We now ask at which strain along [001] under uniaxial stress the volume per atom of RuGe (CsCl type) reaches 14.15 Å³, to within 0.02 Å³, and we answer this with calculations using PET-OMat-S in UPET. Here the choice is limited: a run can be performed at -2.4, -1.2, 0, +1.2 and +2.4 %, and at no other setting.

The first run, at 0 %, gives 13.98 Å³. We know that stretching a crystal usually gives it more volume. With the current value too low, this points us toward +1.2 %, and the run there gives 14.07 Å³. Fitting a straight line to the last two points, we expect the target at about +2.3 %, so the next run is at +2.4 %, the nearest available setting. It yields 14.16 Å³. Since this is within the tolerance of the target, the search ends at this point.